**The mean nearest-neighbour distance of crystals of two elements and the selection of a candidate**

The question here is which of 15 crystals of two elements has a mean nearest-neighbour distance of 1.893 Å, within 0.040 Å. The mean nearest-neighbour distance is calculated for one candidate at a time with MACE-MPA-0 in MACE 0.3.16.

For all candidates, the known mean atomic mass is given in the following table.

```
candidate	structure	mean atomic mass (u)
Al5Ru	Amm2	39
VS	NiAs type	42
SnPb	P4/mmm	163
ZnF2	P4_2/mnm	34
Ni2Pt	I4/mmm	104
InSn3	I-42d	118
TiO2	Pbcn	27
NdY	R-3m	117
TiSi	Pnma	38
Ge9Sn	Imm2	77
CrSb	NiAs type	87
Ag2W3	Fmmm	153
NiRh7	Im-3m	97
Ni3Au	Cu3Au type	93
CoIr	R-3m	126
```

The choice of the next candidate draws on earlier results for crystals of two elements: there, a higher mean atomic mass mostly accompanies a larger mean nearest-neighbour distance.

For CrSb, the first candidate, the mean nearest-neighbour distance comes out as 2.772 Å. To bring the value down, the next candidate is TiO2, whose mean atomic mass is lower at 27 u. The result is 1.874 Å. With this result inside the tolerance, the search among crystals ends after two runs.